**A target ionisation energy among films with (010) faces**

Which of 10 films with (010) faces has an ionisation energy of 7.9 eV, within 0.1 eV? We calculate the ionisation energy for one candidate at a time with PBE in SIESTA 5.4.2.

Earlier calculations give the band gap of each candidate:

| candidate | crystal structure | film | band gap (eV) |
|---|---|---|---|
| Li2AlGaO4(010) | C2/m | 4.3 Å | 1.865 |
| ZnCd2Se2S(010) | Cm | 4.2 Å | 2.378 |
| BaGa2As2(010) | P2_1/c | 5.1 Å | 0.781 |
| InAlN2(010) | Pmc2_1 | 5.8 Å | 1.210 |
| AlGaIn3Sb3N2(010) | Cm | 6.0 Å | 0.259 |
| TiO2(010) | Pbca | 4.6 Å | 3.353 |
| Mg2Cd3Te4Se(010) | Cm | 6.9 Å | 1.994 |
| HfSn3O8(010) | Cmmm | 10.3 Å | 0.798 |
| YNbO4(010) | C2/c | 5.5 Å | 3.957 |
| MgZn2O3(010) | Imm2 | 9.8 Å | 1.865 |

A guide for films with (010) faces: when the band gap is larger, the ionisation energy is mostly higher. Earlier results show this.

We start with MgZn2O3(010), which gives 6.0 eV.

Since the value is too low, the next candidate has a larger band gap. That is TiO2(010), with 3.353 eV. Its result is 7.9 eV.

That matches the target of 7.9 eV. The search ends here.